### Searching over the biaxial strain in the (001) plane to reach a target density for Al3Cu2Ir (Cmmm)

In this example we wanted to know at which biaxial strain in the (001) plane the density of Al3Cu2Ir (Cmmm) reached 8.316 g/cm³, within 0.010 g/cm³. We answered this with PBEsol calculations in VASP. We could only run calculations at 0, +1.2, +2.4 and +3.6 %, so we limited the search to these settings.

Our first run was at 0 %. It gave 8.477 g/cm³. We were too high at this stage. Since stretching a crystal usually lowers its density, we moved to +1.2 %, on the side that should correct this. That run gave 8.407 g/cm³. A straight line through the last two runs reached the target at about +2.8 %. The nearest setting available was +2.4 %, which gave 8.313 g/cm³. That result fell within the tolerance of the target, and we ended the search after three runs.